This search goes through 9 antimony-doped crystals that contain selenium looking for a change in volume per atom of 1.138 % within 0.070 %. The change in volume per atom of each candidate comes from a separate MACE-MPA-0+D3(BJ) calculation in MACE.

From earlier calculations, the distance to the site's neighbours of every candidate is already known:

```
candidate	crystal structure	defect	mean distance to neighbours (Å)
W3MoTe2Se6	Pmm2	Sb-doped, cell of 24 atoms	2.75
GaTlSeS	P3m1	Sb-doped, cell of 32 atoms	2.67
Cd3TeSeS	Cm	Sb-doped, cell of 24 atoms	2.75
CdCu2GeSe4	I-42m	Sb-doped, cell of 32 atoms	2.59
W2Mo2SeS7	Cm	Sb-doped, cell of 24 atoms	2.57
MoSe2	P6_3/mmc	Sb-doped, cell of 24 atoms	2.74
SnSeS	Cm	Sb-doped, cell of 27 atoms	2.91
Bi4Te3Se3	Cm	Sb-doped, cell of 30 atoms	3.01
WMo3Se5S3	P3m1	Sb-doped, cell of 36 atoms	2.73
```

In earlier results for antimony-doped crystals that contain selenium, the change in volume per atom was mostly smaller where the distance to the site's neighbours was larger. We use that to pick the next candidate.

First up is Sb-doped MoSe2. The calculation gives a change in volume per atom of 0.182 %. We need to go up, so we try Sb-doped GaTlSeS, whose distance to the site's neighbours of 2.67 Å is smaller. The calculation gives 0.654 %. The last two results, joined by a straight line, point to a distance to the site's neighbours near 2.60 Å. Running Sb-doped CdCu2GeSe4, whose distance to the site's neighbours of 2.59 Å is the nearest among those left, gives 1.097 %. This crystal meets the target within the tolerance. The search took three runs in total.